### AlGa4Sb5 (Cm): the share of Ga replaced by In for a given density

The task is to find the share of Ga replaced by In at which AlGa4Sb5 (Cm) has a density of 5.04 g/cm³, within 0.01 g/cm³. The calculations use PBE in VASP. Results can be obtained at 0, 37.5, 62.5, 75 and 100 % only.

The first run, at 62.5 %, gives 5.13 g/cm³. The value is above the target. With one point the direction is unknown. A second run at 75 % gives 5.14 g/cm³. This moved the result away from the target. The next run goes the other way, to 37.5 %, and gives 5.10 g/cm³. The value moved the right way but is still short of the target. Going on to 0 % gives 5.04 g/cm³. This meets the target of 5.04 g/cm³. The search took four runs.